The goal is a mean nearest-neighbour distance of 2.433 Å, within 0.050 Å, among 12 crystals of three elements. Each candidate is calculated in turn, using PBE+D3(BJ)-ATM in the unnamed code.

The table below lists the mean atomic mass of each candidate, which is already known.

```
candidate         structure  mean atomic mass (u)
NaLiO2                 P3m1                 15.48
NaLiTe2                P3m1                 71.28
GaPO4                   I-4                 27.45
ZrHfO4               P4/mmm                 55.62
BPO4                    I-4                 17.63
TiSiO4               P2_1/c                 23.32
ScInN2               P4/mmm                 46.95
ZrPtS4                 P2/m                 69.09
Pt2SnTe6              P-3m1                141.61
BaSnO3     cubic perovskite                 60.81
W2Te3Se                P3m1                138.24
TiWO4               P-42_1m                 49.28
```

Guiding the search is a trend seen earlier in crystals of three elements, whose members with a higher mean atomic mass mostly show a larger mean nearest-neighbour distance.

For TiSiO4, the first candidate, the result is 1.805 Å. With the result too low, we turn to NaLiTe2, which has a higher mean atomic mass (71.28 u). Result: 2.946 Å. A straight line through the last two results puts the target at a mean atomic mass of about 49.72 u. Of the candidates left, TiWO4 comes nearest with 49.28 u, and it gives 1.968 Å. The linear estimate from the last two results is a mean atomic mass of about 59.74 u. BaSnO3, with 60.81 u, is nearest among those left and gives 2.248 Å. A linear estimate based on the last two results gives a mean atomic mass of about 68.43 u. Of the remaining crystals, ZrPtS4 is closest at 69.09 u, and its result is 2.453 Å. That matches the target of 2.433 Å, and the search among crystals stops here.